## Finding the pressure that gives AlGaCO (R3m) a chosen maximum zone-centre phonon frequency without LO shift

We seek the pressure at which AlGaCO (R3m) has a maximum zone-centre phonon frequency without LO shift of 736.8 cm⁻¹, to within 4.0 cm⁻¹, and we use PBE in CP2K 2026.2 to find it. We can run the calculation only at 0, 5, 10 and 20 GPa.

The first run, at 0 GPa, gives 684.9 cm⁻¹. An extreme setting starts the search, and its result falls short of the target. This leaves candidates on one side only. Among them, 10 GPa comes next and gives 739.5 cm⁻¹. With this value inside the tolerance, the search stops. It takes two runs in all.